## Selecting one of the crystals of space group Ccce by its formation energy

The search covers 8 crystals of space group Ccce. Target: a formation energy of 0.059 eV/atom, within 0.010 eV/atom. Each run is one LDA calculation in VASP 6.6.1 for one candidate. From earlier calculations, the mean nearest-neighbour distance of each candidate is known:

| candidate | mean nearest-neighbour distance (Å) |
|---|---|
| PtSn4 | 2.7719 |
| AuSn4 | 2.8377 |
| Al4Pt | 2.5165 |
| InSn4 | 2.9548 |
| PtPb4 | 2.8526 |
| Cd4Pt | 2.6999 |
| PdSn4 | 2.7641 |
| PtSb4 | 2.7920 |

We use a trend from earlier results. In crystals of space group Ccce, the formation energy is mostly higher when the mean nearest-neighbour distance is larger. For Al4Pt, the first candidate, the formation energy is -0.395 eV/atom. The result is below the target. Next: a crystal with a larger mean nearest-neighbour distance, namely AuSn4 (2.8377 Å). Result: -0.120 eV/atom. Too low. We move to a larger mean nearest-neighbour distance and pick InSn4, whose mean nearest-neighbour distance is 2.9548 Å. This gives 0.060 eV/atom. The result is within the tolerance of the target. We have found the crystal.